A crystal with a mean nearest-neighbour distance of 3.00 Å, within 0.03 Å, was searched for among 13 crystals of space group P-3m1. To this end, the mean nearest-neighbour distance was computed with UPET, using PET-OMat-S, for one candidate at a time. The table below summarizes the mean atomic mass of the candidates, which was known prior to the search.

```
candidate    mean atomic mass (u)
Zr2Nb4C3                     65.6
MgPb2SeS2                    97.0
LaIn2N3                      68.4
Mn3Al2Co6Sb                  57.8
Y2O3                         45.2
Fe3Co2Ni                     57.3
MnCrSe2                      66.2
CuRu2                        88.6
Ba3MgNb2O9                   51.1
CaCd2Sb2                    101.7
HgPb2Se3                    142.0
Cs3Sb2Cl9                    68.7
Zn3TeSe2                     80.3
```

For crystals of space group P-3m1, earlier results indicate that the mean nearest-neighbour distance is mostly larger when the mean atomic mass is higher. This relation was applied in selecting the candidates.

Initially, LaIn2N3 was calculated, and its mean nearest-neighbour distance was found to be 2.44 Å.

Since the value fell short of the target, CaCd2Sb2, with a higher mean atomic mass of 101.7 u, was calculated next, yielding 2.99 Å.

This crystal is therefore the one that was sought, and the search was ended.